## Si (Ia-3): finding the share of Si replaced by C that gives a chosen lattice parameter a

Goal: find the share of Si replaced by C at which Si (Ia-3) has a lattice parameter a of 4.90 Å (±0.10 Å). All runs used PET-OMat-S in UPET. Runs are only available at 0, 12.5, 50, 75 and 100 %.

The first run, at 0 %, gives 6.65 Å. The value from the first run, at the edge of the available settings, is too high. That leaves one direction only, and 12.5 % gives 6.34 Å. A straight line through the last two runs reaches the target at about 71 %. The nearest available setting is 75 %, which gives 4.93 Å. That is within the tolerance, so the search stops here.

The runs described above, in order:

\begin{tabular}{lr}
\hline
share replaced (\%) & a (Å) \\
\hline
0 & 6.65 \\
12.5 & 6.34 \\
75 & 4.93 \\
\hline
\end{tabular}